InTlSe2 (I4/mcm): the pressure that gives a chosen basal-plane thermal expansion coefficient at 300 K

Search over pressure for InTlSe2 (I4/mcm). Target basal-plane thermal expansion coefficient at 300 K: 26.7 ×10⁻⁶/K within 0.7 ×10⁻⁶/K. Each run is a PBEsol calculation in VASP. The available settings are 1.5, 3, 4.5 and 6 GPa. No others can be run.

Starting point: 6 GPa. Result: 13.5 ×10⁻⁶/K. An extreme setting was used for the first run. The value it gave was too low. The search can only move one way from there. 4.5 GPa came next. It gave 16.5 ×10⁻⁶/K.

The change was in the right direction. A further step to 3 GPa gives 19.7 ×10⁻⁶/K. Not far enough yet. Going on to 1.5 GPa gives 26.5 ×10⁻⁶/K. This lies within the tolerance. The search ends.

Here are the runs, in the order in which they were done.

```
pressure (GPa)	basal-plane thermal expansion coefficient at 300 K (×10⁻⁶/K)
6	13.5
4.5	16.5
3	19.7
1.5	26.5
```